We seek the strain along [0001] under uniaxial stress for which the calculated volume per atom of Ru4Si3Ge (R3) equals 13.280 Å³ within 0.020 Å³. All runs use PBEsol in VASP. Calculations are available only at the following settings: -2.4, -1.2, 0, +1.2 and +2.4 %.

The first run, at 0 %, gives 13.201 Å³. The value so far is too low. Since stretching a crystal usually gives it more volume, the next setting is +2.4 %, which gives 13.366 Å³. A straight line through the last two points puts the target near +1.1 %. We run at +1.2 %, the nearest available setting, and obtain 13.284 Å³. This is within the tolerance, so the search ends.